In this example we had 11 crystals of space group P3m1 that contain phosphorus and wanted to find one with a minimum direct gap of 1.8 eV, within 0.1 eV. We calculated the minimum direct gap with r2SCAN in GPAW, one candidate at a time. Before these calculations, the crystal structures had been relaxed with PBE. To guide the search, we used the mean atomic mass, which was already known for all candidates. The table below gives it.

<table>
<tr><th>candidate</th><th>mean atomic mass (u)</th></tr>
<tr><td>In3AsP2</td><td>80</td></tr>
<tr><td>GaIn2P3</td><td>65</td></tr>
<tr><td>In2AsP</td><td>84</td></tr>
<tr><td>B3SbAsP</td><td>43</td></tr>
<tr><td>AlGa2As2P</td><td>58</td></tr>
<tr><td>GaInAsP</td><td>73</td></tr>
<tr><td>Al3As2P</td><td>44</td></tr>
<tr><td>Ga3AsP2</td><td>58</td></tr>
<tr><td>AlGa5P6</td><td>47</td></tr>
<tr><td>Al3AsP2</td><td>36</td></tr>
<tr><td>K2Mg2SbP</td><td>47</td></tr>
</table>

Among crystals of space group P3m1 that contain phosphorus, a higher mean atomic mass had mostly gone together with a smaller minimum direct gap in earlier results. This pattern helped us decide which candidate to try. The search started with Al3AsP2. The calculation gave 2.8 eV. The result was above the target. We therefore picked AlGa2As2P, with a higher mean atomic mass of 58 u, and got 1.2 eV. The result was below the target. We therefore picked AlGa5P6, with a lower mean atomic mass of 47 u, and got 1.8 eV. Its result fell within the tolerance of the target, and we ended the search after three runs.